Locating the strain along [1-100] under uniaxial stress that gives Si4Ge (R-3m) a chosen uniaxial stress

This brief seeks the strain along [1-100] under uniaxial stress that brings the uniaxial stress of Si4Ge (R-3m) to -1.985 GPa within 0.200 GPa, using PET-MAD-S 1.6 in UPET 0.3.1. The choice of setting is confined to -1.5, -0.75, +0.75 and +1.5 %.

The search starts at +1.5 %, which gives 1.949 GPa.
Current value: too high. As more stretching needs more tensile stress, the search turns to -0.75 %, which returns -1.081 GPa.
The straight line through the two most recent runs meets the target at about -1.42 %. At -1.5 %, the nearest setting, the result is -2.121 GPa.
That meets the target of -1.985 GPa within the tolerance, and the search stops after three runs.